For AlIn2N3 (P-3m1), the Debye temperature should be 590 K, within 1 K. Which strain along [0001] under uniaxial stress gives this? PBEsol calculations in Quantum ESPRESSO 7.5 are used to find out. The choice of setting is limited to -2.4, -1.2, 0, +1.2 and +2.4 %.

We begin at −1.2 % and get 596 K. This is above the target. With only one run, the direction is unclear. So we also run at −2.4 %. The result is 600 K. This moved away from the target. So we go to the other side, to 0 %. The result is 590 K. The value lies within the tolerance, so we stop.

The runs are collected in the following table, in the order they were made.

```
strain (%),elastic Debye temperature (K)
-1.2,596
-2.4,600
0,590
```